The Debye temperature of crystals that contain gallium: picking a crystal that meets a target

Our goal is a crystal with a Debye temperature of 196.2 K, allowing 10.0 K either way. There are 13 crystals that contain gallium to choose from, and each calculation, done with MACE-MPA-0+D3(BJ) in MACE, covers one of them. We already know the mean atomic mass of every candidate, as listed below.

```
candidate           mean atomic mass (u)
GaAs (zinc blende)                  72.3
Sc3AlGaN5 (I4mm)                    30.2
Ga2AsP (R3m)                        61.3
YGaO3 (R32)                         41.3
Ga4AsP3 (Amm2)                      55.8
AlGaPN (P3m1)                       35.4
AlGa3SbAs3 (R3m)                    72.8
ScGa2InO6 (P-3m1)                   39.5
GaIn4Sb3As2 (Cm)                   104.4
Ga3InSb4 (P-43m)                   101.4
LiGaSe2 (I-42d)                     58.7
AlGa2InO6 (Cm)                      37.7
Ga2SbP (Pmc2_1)                     73.0
```

Earlier results for crystals that contain gallium show that those with a higher mean atomic mass mostly have a lower Debye temperature. We use this to guide the choice. First up is YGaO3, with a result of 483.7 K. Too high a result points to a higher mean atomic mass, and Ga2SbP, at 73.0 u, is calculated next, yielding 310.5 K. From the last two results, a straight line points to a mean atomic mass of about 93.9 u. Among those left, Ga3InSb4 is closest with 101.4 u. The calculation gives 214.7 K. That's above the target. Next is GaIn4Sb3As2, whose mean atomic mass is higher at 104.4 u, and it gives 195.6 K. This crystal fits the target, and the search is done.